## Searching crystals of space group Pmmm for a given shear modulus

Problem: find a crystal among 13 crystals of space group Pmmm with a shear modulus of 23 GPa, within 5 GPa. Method: calculate the shear modulus with MACE-MPA-0 in MACE, candidate by candidate. The mean nearest-neighbour distance of the candidates, from earlier calculations, is as follows.

\begin{tabular}{lr}
\hline
candidate & mean nearest-neighbour distance (Å) \\
\hline
Ti2GeSnO8 & 1.9646 \\
MnFe2Ni2Pt3 & 2.6472 \\
Fe2Ni2PdPt3 & 2.6611 \\
MnFe2Ni7Ru2 & 2.5230 \\
AuPd3Pt & 2.7968 \\
Mg2Pb2Te3Se & 3.0625 \\
HfWSiGe & 2.6316 \\
NbMoB4 & 1.9976 \\
HfTi3C2N2 & 2.1574 \\
TaNbAl12Mo2 & 2.6532 \\
TiSnO4 & 2.0061 \\
TiTaAl2 & 2.7855 \\
Co3Cu & 2.4716 \\
\hline
\end{tabular}

Earlier results for crystals of space group Pmmm show that those with a larger mean nearest-neighbour distance mostly have a lower shear modulus. This guides the choice.

We begin with NbMoB4. Its shear modulus comes out as 169 GPa. To bring the value down, we pick a crystal whose mean nearest-neighbour distance is larger: Mg2Pb2Te3Se, at 3.0625 Å. The result is 22 GPa. This crystal meets the target of 23 GPa within the tolerance, so it is the one we wanted.